## Which of the iron-doped crystals has the change in volume per atom we need

Here is the search for a change in volume per atom of -0.77 %, within 0.05 %, among 11 iron-doped crystals. The change in volume per atom was calculated for one candidate at a time, with SevenNet-0 in SevenNet.

For each candidate, the distance to the site's neighbours is known from earlier work, and I've listed it below.

```
candidate   crystal structure                      defect  mean distance to neighbours (Å)
MgZn5Cd2O8               P3m1  Fe-doped, cell of 48 atoms                           1.9377
MnAl2Ni3               P4/mmm  Fe-doped, cell of 24 atoms                           2.4803
Zr2HfTiO8                 I-4  Fe-doped, cell of 48 atoms                           1.9108
NiSi                     Pnma  Fe-doped, cell of 32 atoms                           2.4835
MnSe                     R-3m  Fe-doped, cell of 28 atoms                           2.7120
ZrTi2CN2               I4/mmm  Fe-doped, cell of 30 atoms                           2.2691
MgTe                 wurtzite  Fe-doped, cell of 48 atoms                           2.6943
ZnO                 rock salt  Fe-doped, cell of 32 atoms                           2.1746
IrO2                     Pa-3  Fe-doped, cell of 24 atoms                           2.0293
Li3Al2Pd3                Pmm2  Fe-doped, cell of 32 atoms                           2.6850
ZnAg2I4                Pmn2_1  Fe-doped, cell of 28 atoms                           2.6171
```

Past results for iron-doped crystals show the distance to the site's neighbours and change in volume per atom moving in opposite directions for the most part, with a larger distance to the site's neighbours generally meaning a smaller change in volume per atom. That shaped the order of the search.

For Fe-doped ZrTi2CN2, the first candidate, the change in volume per atom came out as 0.15 %.

Being above the target, this pointed towards a larger distance to the site's neighbours, so I took Fe-doped Li3Al2Pd3 next, with a distance to the site's neighbours of 2.6850 Å, and got -0.69 %.

That is too high, so the next candidate had a larger distance to the site's neighbours: Fe-doped MnSe, at 2.7120 Å. It gave -0.84 %.

Being below the target, this pointed towards a smaller distance to the site's neighbours, so I took Fe-doped MgTe next, with a distance to the site's neighbours of 2.6943 Å, and got -0.73 %.

So this is the crystal in question, and the search ended after four runs.